## Searching copper-doped crystals for a target substitution energy

Which of 9 copper-doped crystals has a substitution energy of 1.4 eV, to within 0.1 eV? The substitution energy is calculated for one candidate at a time, with r2SCAN+SOC in the unnamed code.

Earlier calculations have already provided the change in volume per atom for all the candidates, which are listed here.

| candidate | crystal structure | defect | change in volume (%) |
|---|---|---|---|
| PtMo3 | Pm-3n | Cu-doped, cell of 32 atoms | −0.68 |
| Ba3Al3Ga2 | P6_3/mmc | Cu-doped, cell of 32 atoms | −0.38 |
| Ag | P6_3/mmc | Cu-doped, cell of 36 atoms | −0.87 |
| TaBe2 | cubic Laves | Cu-doped, cell of 24 atoms | −2.70 |
| Nb3Au2 | I4/mmm | Cu-doped, cell of 25 atoms | −1.10 |
| Ag2S3 | Fdd2 | Cu-doped, cell of 30 atoms | −6.13 |
| Ta2Si | I4/mcm | Cu-doped, cell of 24 atoms | −0.08 |
| AlRu | CsCl type | Cu-doped, cell of 32 atoms | −0.31 |
| AlPt | P2_13 | Cu-doped, cell of 32 atoms | −0.38 |

Among copper-doped crystals, a larger change in volume per atom has mostly gone with a higher substitution energy in earlier results. This helps us decide which candidate to try.

1. First, Cu-doped Ag2S3 is calculated, giving a substitution energy of −0.2 eV.
2. The value lies below the target, and the next choice is therefore Cu-doped TaBe2, with a larger change in volume per atom of −2.70 %. Its result is 0.6 eV.
3. This is too low, so the next candidate should have a larger change in volume per atom: Cu-doped PtMo3, with −0.68 %. It gives 0.9 eV.
4. Since the value is too low, we try Cu-doped Ta2Si, whose change in volume per atom is larger at −0.08 %. The result is 1.4 eV.

This crystal meets the requirement, so no further candidates need to be checked.